Which of 11 crystals that contain zirconium has a density of states at the Fermi level of 0.819 states/eV per atom, within 0.030 states/eV per atom? We calculate the density of states at the Fermi level for one candidate at a time with PBE in CP2K 2026.2. Earlier calculations give the volume per atom of every candidate. The values are listed below.

```
candidate	structure	volume per atom (Å³)
ZrC	rock salt	13.17
SrZrC4	C2/m	14.42
ZrTa	Cmmm	20.25
ZrN	rock salt	12.26
LaZrC4	C2/m	13.85
ZrPbS	P4/nmm	22.72
ZrNbPb2O6	Pmm2	14.51
Zr2HfCN2	P3m1	12.36
ZrHfCu2	Pmma	17.46
ZrHfN	Cmmm	15.93
ZrTiCu2	Pmma	16.31
```

Among crystals that contain zirconium, a larger volume per atom mostly goes with a higher density of states at the Fermi level. Earlier results show this, and the search uses it.

The first candidate is ZrTa. Its density of states at the Fermi level comes out as 1.684 states/eV per atom.

Too high. We pick a candidate with a smaller volume per atom, LaZrC4 (13.85 Å³). The result is 0.270 states/eV per atom.

By a straight line through the last two points, the target lies at a volume per atom near 16.33 Å³. We pick ZrTiCu2, with 16.31 Å³. It gives 1.030 states/eV per atom.

A straight line through the last two results puts the target at a volume per atom of about 15.63 Å³. Among those left, ZrHfN comes nearest (15.93 Å³). It gives 0.476 states/eV per atom.

After four runs, the search stopped without a hit. The expected range for the volume per atom is 15.93 Å³ to 16.31 Å³. This follows from the results and the rule used to pick candidates. No untried candidate is inside this range. The best result was 1.030 states/eV per atom, for ZrTiCu2.